# NaI (rock salt): the share of Na replaced by K required for a given lattice parameter a

For NaI (rock salt), the share of Na replaced by K was sought at which the lattice parameter a equals 6.8929 Å, within 0.0300 Å. The answer was obtained from PET-OMAD-S calculations in UPET 0.3.1. No runs can be made at settings other than 0, 25, 50, 75 and 100 %.

First, a run at 25 % was made, giving 6.5957 Å. Too low a value was obtained, and one run does not show which way to go. A second run at 50 % gave 6.7459 Å.

A linear estimate from the last two runs puts the target at about 74 %, so the nearest setting available, 75 %, was used next. It gave 6.8788 Å. The search was finished after three runs: at 75 %, 6.8788 Å was obtained, which meets the target of 6.8929 Å.